**Target ionisation energy of GaCuSeS (Cc): determination of the thickness of a film with (010) faces**

Target: an ionisation energy of 5.23 eV for GaCuSeS (Cc), within 0.01 eV, set by thickness of a film with (010) faces. Runs use PBE in VASP. Before these calculations, each structure was relaxed with PBEsol. The accessible settings are limited to 3.8, 7.7, 11.5 and 15.4 Å.

At 3.8 Å, the first result is 5.65 eV.

With the first run at an extreme setting giving too high a value, the search can continue on one side only. It continues with 7.7 Å, which gives 5.23 eV. This meets the target within the tolerance, and no further runs are needed.